At which strain along [100] under uniaxial stress does the volume per atom of Ti2CrAl12Mo (P4/mmm) come to 15.15 Å³, within 0.01 Å³? The following runs with PBEsol in GPAW settle this. Runs are limited to 0, +0.75, +1.5 and +2.25 %, and no other setting can be chosen.

Our first setting is 0 %. The result is 15.00 Å³. The next run uses +0.75 %. It was chosen because the value so far is too low and because stretching a crystal usually gives it more volume. The result is 15.05 Å³. Drawing a straight line through the last two results, we expect the target near +2.25 %. We run the closest available setting, +2.25 %, and get 15.15 Å³. This meets the target within the tolerance, and the search is complete after three runs.

All runs described so far are summarized below, listed in the order they were performed.

| strain (%) | volume per atom (Å³) |
|---|---|
| 0 | 15.00 |
| 0.75 | 15.05 |
| 2.25 | 15.15 |